Which of 11 crystals of the Cu3Au type that contain aluminium has a density of 3.5 g/cm³, within 0.5 g/cm³? We calculate the density with PBE in Quantum ESPRESSO, one candidate at a time. For every candidate, the mean atomic mass is known in advance. Here are the values:

| candidate | mean atomic mass (u) |
|---|---|
| Al3Pb | 72.04 |
| ZrAl3 | 43.04 |
| AlPt3 | 153.06 |
| Mg3Al | 24.97 |
| Zr3Al | 75.16 |
| TiAl3 | 32.20 |
| ScAl3 | 31.48 |
| Ti3Al | 42.65 |
| AlPb3 | 162.15 |
| AlAu3 | 154.47 |
| LuAl3 | 63.98 |

Earlier results tell us something useful here: among crystals of the Cu3Au type that contain aluminium, the density is mostly higher when the mean atomic mass is higher. The choice of candidates follows this trend.

For AlPt3, our first candidate, the calculation gives 16.9 g/cm³.

That is too high, so the next candidate should have a lower mean atomic mass: Mg3Al, with 24.97 u. It gives 2.0 g/cm³.

The last two results, joined by a straight line, point to a mean atomic mass of about 37.86 u. Among those left, Ti3Al is closest at 42.65 u. It gives 4.3 g/cm³.

Drawing a straight line through the last two points, we expect the target at a mean atomic mass of about 36.50 u. We pick TiAl3, whose mean atomic mass of 32.20 u is nearest, and get 3.4 g/cm³.

That is close enough to the target of 3.5 g/cm³, so the search ends with this crystal after four runs.